Which strain along [100] under uniaxial stress brings the band gap of ZnBeS2 (P-4m2) to 3.35 eV, within 0.02 eV? Calculations with r2SCAN, carried out in GPAW, settle this. The structures used here come from an earlier relaxation with PBEsol. Only the settings -3.6, -2.4, -1.2 and 0 % can be computed.

At −3.6 %, the calculation yields 3.10 eV. The opening run sat at one end of the range of settings. Its value is too low. This leaves only the settings on one side. The search continues with −1.2 %, which yields 3.36 eV. This lies within the tolerance. The search ends here. An interpolation between the runs places the exact value of 3.35 eV near −1.29 %.